Task: find the biaxial strain in the (010) plane at which W3MoSe8 (Imm2) has a volume per atom of 20.266 Å³, within 0.040 Å³. The runs use PET-MAD-S 1.6+D3(BJ) in UPET. The choice of setting is limited to -2.25, -1.5, -0.75 and 0 %.

The first run is at -0.75 %. It gives 20.514 Å³. The current value is too high. Physics tells us that stretching a crystal usually gives it more volume. This points to -1.5 %, which gives 20.262 Å³. This meets the target 20.266 Å³. No further runs are needed. Between the runs, the value would be exactly 20.266 Å³ at about -1.488 %.